We look for the share of Se replaced by Br that brings the lattice parameter a of Cd3Se2S (Cm) to 15.821 Å, to within 0.003 Å, calculating with PBEsol in the unnamed code. The settings available for the runs were 0, 8.33, 12.5 and 25 %, and no others.

At 8.33 %, the first calculation gives 15.761 Å.

That is too low, and one run does not tell us which way to go, so a second run follows at 25 %. It gives 15.820 Å.

With this result inside the tolerance, we can stop the search.